The aim is to find the strain along [0001] under uniaxial stress that brings the transverse strain of CuAg (R-3m) to 0.22 % with a tolerance of 0.04 %. Calculations are carried out at the vdW-DF-cx level in VASP. The search is restricted to the discrete settings -1.5, -0.75, +0.75 and +1.5 %.

Starting at +1.5 %, we obtain -0.39 %. The result to date is too low. It is established that a crystal that is stretched in one direction usually shrinks across it, so the search continues with -0.75 %, for which a value of 0.23 % is obtained. The result agrees with 0.22 % to within the tolerance, so the search ends here, after two runs in total.